The goal is the biaxial strain in the (100) plane at which Ti2NbVN4 (C2/m) has a volume per atom of 9.600 Å³, to within 0.010 Å³. Each run uses MACE-MPA-0 in MACE. Only -0.8, 0, +0.8 and +1.6 % are open to calculation.

A first calculation at 0 % gives 9.643 Å³.

The value so far is too high. Since stretching a crystal usually gives it more volume, the next setting is −0.8 %. It gives 9.572 Å³.

−0.8 % and 0 % are neighbours, and the target of 9.600 Å³ falls between their results. Neither is close enough. The better of the two is −0.8 %, at 9.572 Å³. Between them, a straight line crosses 9.600 Å³ at about −0.48 %.